## Search over pressure for a target change in volume per atom in FePd (P4/mmm)

We look for the pressure that gives FePd (P4/mmm) a change in volume per atom of -4.2 %, to within 0.2 %, using PET-OMat-S in UPET 0.3.1. The only settings we can calculate are 2.5, 5, 7.5 and 10 GPa.

First run at 5 GPa: -1.8 %.

The result lies above the target. To find out which way to go, we run at 10 GPa and get -4.2 %.

The result falls within the tolerance, and the search ends.